Finding a crystal with a target effective hole mass among crystals that contain aluminium

The task: among 12 crystals that contain aluminium, find one with an effective hole mass of 1.3 mₑ, within 0.1 mₑ. Each candidate takes a vdW-DF-cx calculation in SIESTA, run one after another. The crystal structures were relaxed beforehand with another method, PBEsol. Earlier calculations give the minimum direct gap of each candidate:

| candidate | structure | minimum direct gap (eV) |
|---|---|---|
| HfAl2SnO6 | R3 | 3.01 |
| Al3GaS6 | R-3 | 1.34 |
| Sc4AlInN6 | Cm | 1.38 |
| AlIn4P5 | R3m | 1.07 |
| Al2SiSnO6 | R3 | 2.36 |
| AlIn4As3P2 | I-4m2 | 0.50 |
| AlGa2In3N6 | P31m | 0.66 |
| InAlN2 | P3m1 | 1.09 |
| GaAlSb2 | I-42d | 0.78 |
| Al2AsP | Pmn2_1 | 1.63 |
| Al2AsP | R3m | 2.23 |
| Al2Se3 | Cc | 1.99 |

Among crystals that contain aluminium, a larger minimum direct gap mostly goes with a larger effective hole mass, according to earlier results. This helps us choose.

1. First comes InAlN2: 0.4 mₑ.
2. Since the value is too low, the next candidate has a larger minimum direct gap: Al2AsP (R3m) with 2.23 eV, giving 0.3 mₑ.
3. Against the rule of thumb, Al2AsP (R3m) took us away from the target. The minimum direct gap alone does not decide the result, so the search goes on. Since the value is too low, the next candidate has a larger minimum direct gap: HfAl2SnO6 with 3.01 eV, giving 1.3 mₑ.

This is the crystal we were looking for.